### On the number of layers required for a chosen band gap in WS2 (P6_3/mmc)

At which number of layers does the band gap of WS2 (P6_3/mmc) reach 1.548 eV, within 0.030 eV? Calculations with r2SCAN+D3(BJ) in VASP are used to find out. Only the settings 1, 2, 3 and 4 layers can be computed.

At 1 layer, the starting point, the result is 1.968 eV. A value too high at the extreme setting leaves settings on one side only. Of these, 3 layers comes next. Its result is 1.377 eV. The results at 1 layer and 3 layers bracket the target, so the next run is at 2 layers, between them. It yields 1.544 eV. With 1.544 eV at 2 layers, the requirement is satisfied. In total, three runs were made.